# Finding the share of Au replaced by Ag that gives CuAu (P4/mmm) a chosen lattice parameter a

In this search, the setting that changes is the share of Au replaced by Ag, and the goal is a lattice parameter a of 2.8670 Å for CuAu (P4/mmm), within 0.0010 Å. All runs use PET-MAD-S 1.6 in UPET 0.3.1. The calculations can only be carried out at a fixed set of settings, namely 0, 6.25, 12.5 and 25 %.

The first run, at 6.25 %, gives 2.8603 Å.
That is too low, and a single run does not show which way to move, so a second run is made at 0 %. It gives 2.8668 Å.
This result is within the tolerance, which brings the search to an end.